Selecting sheets that contain zirconium by their minimum direct gap

Among 13 sheets that contain zirconium, we searched for one with a minimum direct gap of 0.47 eV to within 0.04 eV. Each candidate was calculated in turn with r2SCAN+D3(BJ) as implemented in VASP 6.6.1. Previous calculations give the mean nearest-neighbour distance of all candidates. They are summarised in the table that follows.

```
candidate,form,mean nearest-neighbour distance (Å)
ZrHf2TiSe8,2 layers,2.61
ZrHf4S10,single layer,2.54
ZrSnS4,2 layers,2.55
ZrIN,2 layers,2.42
Zr2HfSnS8,single layer,2.54
ZrSe3,2 layers,2.54
ZrPtSn2Se8,2 layers,2.58
ZrHfTiS6,2 layers,2.47
Zr2Se3S,single layer,2.63
ZrPt2Te3Se3,single layer,2.59
ZrHfSe3S,3 layers,2.61
ZrHf2Se5S,2 layers,2.62
ZrSn2S6,2 layers,2.56
```

Among sheets that contain zirconium, a larger mean nearest-neighbour distance mostly goes with a smaller minimum direct gap, according to earlier results. We use this to guide the search.

We started with ZrPtSn2Se8, which gave 0.70 eV. The value was too high. The next candidate, ZrHf2TiSe8, has a larger mean nearest-neighbour distance of 2.61 Å, and it gave 0.47 eV. It is therefore the crystal that was looked for. The search required two runs.